Finding the pressure that gives NaCoO2 (R-3m) the lattice parameter a we want

This example shows how to search for the pressure that brings the lattice parameter a of NaCoO2 (R-3m) to 2.90 Å, within 0.01 Å. Each run is a PBE calculation in VASP. You cannot pick any setting you like, though. A run can be carried out at 0, 5, 10, 15 and 20 GPa only.

We begin at 0 GPa, which gives 2.93 Å. At the moment the value is too high. It helps to recall that pressure usually shortens the lattice parameters. Following this, we choose 5 GPa, and the result is 2.90 Å. This is within the tolerance, so the search ends here.